## Finding the biaxial strain in the (100) plane that gives Cd3Br4Cl2 (P-1) its target band gap

The question for Cd3Br4Cl2 (P-1) is at which biaxial strain in the (100) plane its band gap reaches 2.674 eV, within 0.008 eV. We are answering it with LDA calculations in Quantum ESPRESSO. Before these calculations, we relaxed all structures with r2SCAN+D3(BJ). We can carry out the calculations at -3.6, -2.4, -1.2 and 0 %, and at no other settings.

At -1.2 %, the starting point, the result is 2.621 eV. That is too low, and one run doesn't tell us which way to go, so we tried 0 % next. It gives 2.545 eV. A linear estimate from the last two runs points to about -2.0 %. The nearest available setting is -2.4 %, and it gives 2.671 eV. This meets the target of 2.674 eV within the tolerance, and the search is finished.